To find, among 13 crystals that contain niobium, the one with a formation energy of -0.4462 eV/atom, within 0.0500 eV/atom, I calculated the candidates one by one using PBE in CP2K 2026.2. For each candidate, the volume per atom is known from earlier calculations. Here they are:

```
candidate  structure  volume per atom (Å³)
NbSi4C5         P3m1                11.290
NbMo            R-3m                17.468
Nb2WCN2        P-6m2                10.870
NbGe       rock salt                18.362
Ta3NbC4         C2/m                11.102
NbBiSe4           Cm                28.316
ScNbPb2O6      Fm-3m                13.779
TaNb3N4         Pmmm                10.756
NbAg2BiO6        R-3                13.559
TiNbRu2      Heusler                15.443
NbW7            C2/m                16.230
Nb2CoCu           Pm                14.603
TaNbP2          Pmm2                15.984
```

Since earlier results for crystals that contain niobium show that a larger volume per atom mostly comes with a higher formation energy, I let this guide the choice.

For ScNbPb2O6, the first one I calculated, the result was -2.2490 eV/atom. That is too low, so next I took a crystal with a larger volume per atom: NbBiSe4, whose volume per atom is 28.316 Å³. It gave -0.4337 eV/atom. This is therefore the crystal the search was meant to find, reached after two runs.